Which of 14 films that contain oxygen has a band gap of 3.68 eV, within 0.10 eV? To answer this, the band gap is calculated candidate by candidate at the HSE06 level using the unnamed plane-wave code. Previously computed values of the mean nearest-neighbour distance are collected for all candidates in the following table.

```
candidate	crystal structure	film	mean nearest-neighbour distance (Å)
ZnGeO3(10-11)	R-3	4.1 Å	1.88
ScTaO4(110)	P2/c	7.3 Å	1.88
K2Ge2Pb2O7(10-10)	P-3	10.0 Å	1.95
CaSnO3(10-11)	R-3	4.5 Å	2.10
GeO2(101)	P4_12_12	12.3 Å	1.76
ScVO4(001)	I4_1/a	13.2 Å	1.78
CuWO4(001)	P2/c	7.5 Å	1.81
Ba3ZnN2O(110)	P4/mmm	11.5 Å	2.26
YVO4(101)	I4_1/a	4.6 Å	1.78
BeO(101)	P4_2/mnm	9.3 Å	1.56
HfO2(101)	P4_2/nmc	11.7 Å	2.07
InBiO3(11-20)	R3c	8.8 Å	2.09
Bi2SeO6(110)	Ccce	8.0 Å	1.87
La2MgMnO6(11-20)	R-3	5.5 Å	1.95
```

Previous results for films that contain oxygen reveal an inverse correlation: those with a larger mean nearest-neighbour distance mostly exhibit a smaller band gap. This informs the order of evaluation.

1. The initial calculation, for BeO(101), returns a band gap of 7.16 eV.
2. Since the result lies above the target, the next candidate should have a larger mean nearest-neighbour distance. The choice is K2Ge2Pb2O7(10-10) (1.95 Å), giving 3.62 eV.

This crystal therefore meets the criterion of 3.68 eV, and the search concludes after two runs.